**Search among crystals of four elements for a wanted maximum instantaneous d-shell moment**

The task was to find which of 12 crystals of four elements had a maximum instantaneous d-shell moment of 1.45 μB, within 0.07 μB. The maximum instantaneous d-shell moment was calculated with PBEsol+DMFT in w2dynamics for one candidate at a time. Structural relaxation had been carried out earlier with r2SCAN, and the relaxed structures were used as given. DMFT describes the paramagnet at 600 K.

Before the search began, we collected the maximum lasting d-shell moment of each candidate from earlier calculations, as shown in the table.

```
candidate    structure  max. lasting moment of a d shell (μB)
Mn8Co4SiGe3      P-43m                                  3.390
HfTi2AlN          Cmcm                                  0.118
ZrHf2TiO2         C2/m                                  0.071
SrLaNb2O6        I-42m                                  0.287
Fe4Co2SiGe       P-4m2                                  2.479
AlGaFe2Co4      P4/mmm                                  2.592
Co2NiCuSn4        C2/m                                  0.193
Sr2ZrPdO6        Fm-3m                                  0.000
NiPtSiGe        Pmn2_1                                  0.044
HfTaMoC3          Imm2                                  0.116
TiW2CN2           Amm2                                  0.047
Ti2Pd3MoGe3       Amm2                                  0.298
```

Among crystals of four elements, earlier results indicated that the maximum instantaneous d-shell moment was mostly larger where the maximum lasting d-shell moment was larger. The search was guided by this.

1. The first candidate was HfTi2AlN, whose maximum instantaneous d-shell moment came out at 1.59 μB.
2. The result was above the target, and we moved to a smaller maximum lasting d-shell moment with Sr2ZrPdO6 (0.000 μB), which gave 1.09 μB.
3. The value fell short of the target, so the search turned to a crystal with a larger maximum lasting d-shell moment, HfTaMoC3 at 0.116 μB. The result was 1.74 μB.
4. Since the value was too high, the next candidate had a smaller maximum lasting d-shell moment. This was NiPtSiGe, with a maximum lasting d-shell moment of 0.044 μB, and it gave 0.99 μB.
5. That was too low, so a crystal with a larger maximum lasting d-shell moment came next: ZrHf2TiO2, whose maximum lasting d-shell moment was 0.071 μB. It gave 1.53 μB.
6. Because the last result was too high, TiW2CN2, with a smaller maximum lasting d-shell moment of 0.047 μB, was calculated next and gave 1.48 μB.

This was the crystal in question, found after six runs.